## Finding the pressure that gives Ir (fcc) a chosen volume per atom

At which pressure does the volume per atom of Ir (fcc) come to 14.04 Å³, within 0.01 Å³? I used MEAM calculations in LAMMPS 22 Jul 2025 to find out. My runs can be set up at 0, 1.5, 3 and 4.5 GPa and nowhere else.

At 0 GPa, the first run gives 14.16 Å³. So far the value is too high. Since pressure lowers the volume per atom, I moved to 1.5 GPa, which gives 14.10 Å³.

Taking the last two runs and joining them by a straight line gives about 3.0 GPa for the target. Running 3 GPa, the closest available, gives 14.04 Å³. That result lies close enough to the target of 14.04 Å³, and the search stops after three runs.